### Target Fermi velocity of AlFeRe2 (Pmmm) and the corresponding biaxial strain in the (001) plane

For AlFeRe2 (Pmmm), the biaxial strain in the (001) plane that brings the Fermi velocity to 3.341 ×10⁵ m/s within 0.010 ×10⁵ m/s was sought through calculations with PBE in FLEUR MaX-R8.1. The geometries were taken from an earlier relaxation with PBEsol. Runs are restricted to the settings -2.25, -1.5, -0.75 and 0 %.

The search was begun at 0 %, where 3.585 ×10⁵ m/s was obtained. Since the first run, at the outermost setting, gave too high a value, only one direction was left open. Accordingly, −1.5 % was examined next, and 3.419 ×10⁵ m/s was obtained. According to a straight line through the two latest results, the target lies at about −2.20 %. At −2.25 %, the nearest possible setting, 3.344 ×10⁵ m/s was obtained. The value agrees with the target of 3.341 ×10⁵ m/s within the tolerance, and the search was therefore stopped after three runs.

A complete list of the runs, arranged in order of execution, is given in the following table.

```
strain (%)  mean Fermi velocity (×10⁵ m/s)
0                                    3.585
−1.5                                 3.419
−2.25                                3.344
```